The pressure giving BAs (zinc blende) a mean nearest-neighbour distance of 2.028 Å (within 0.005 Å) is sought. Each run uses PBEsol in Quantum ESPRESSO 7.5. Runs are available only at 0, 3, 6 and 12 GPa.

Initial setting 0 GPa, result 2.070 Å.

6 GPa was chosen next because pressure usually brings the atoms closer together and the value so far is too high. It gives 2.043 Å.

Estimate by straight line: 9.3 GPa. Next run at 12 GPa: 2.020 Å.

Search ends without a match. The target, 2.028 Å, falls between the results for the adjacent settings 6 GPa and 12 GPa, and both miss the tolerance. 12 GPa comes closest with 2.020 Å. A straight line between them crosses the target near 9.9 GPa.